**Which number of layers gives the wanted ionisation energy for GaSe (P-6m2)**

This search looks for the number of layers that gives GaSe (P-6m2) an ionisation energy of 5.50 eV. The tolerance is 0.03 eV. Each run uses LDA in GPAW 26.7.0. The geometries were not relaxed in these runs. They had been relaxed with PBE+D3(BJ) before. The search is limited to 1, 2, 3 and 4 layers. Runs cannot be made at any other setting.

The search starts at 4 layers. The result is 5.40 eV. The first run used the setting at one end of the range. Its value was too low. Only settings on one side remain. The next run uses 2 layers. It gives 5.67 eV. The target falls between the values at 2 layers and 4 layers. The next run goes in between, at 3 layers. The result is 5.51 eV. The target is met. The search ends here, after three runs.